The 11 crystals of three elements considered here are calculated one at a time with PBE+D3(BJ) in GPAW 26.7.0, until one gives a formation energy of -2.552 eV/atom within 0.100 eV/atom.

The candidates and their known mean atomic masses are listed here.

```
candidate          mean atomic mass (u)
TaPC2 (R3m)                       58.99
AlB5Sb6 (P-62m)                   67.63
Mo4Te7Se (Pm)                    113.00
Re2TeSe3 (Pmn2_1)                122.82
VOF3 (P4_1)                       24.79
TaSbF8 (C2/m)                     45.47
Re2SeS3 (Cm)                      91.26
HfTiS4 (P-3m1)                    59.10
Mo4Se7S (Cm)                      80.72
AlB7N8 (Cm)                       13.42
LiW3S6 (P-3m1)                    75.08
```

Earlier results for crystals of three elements show that those with a higher mean atomic mass mostly have a higher formation energy. This guides the choice of candidate.

The first calculation, for Mo4Te7Se, yields -0.285 eV/atom. The value lies above the target, so TaSbF8, whose mean atomic mass of 45.47 u is lower, is calculated next, giving -2.618 eV/atom. With the target of -2.552 eV/atom met within the tolerance, the search ends here, after two runs, with this crystal.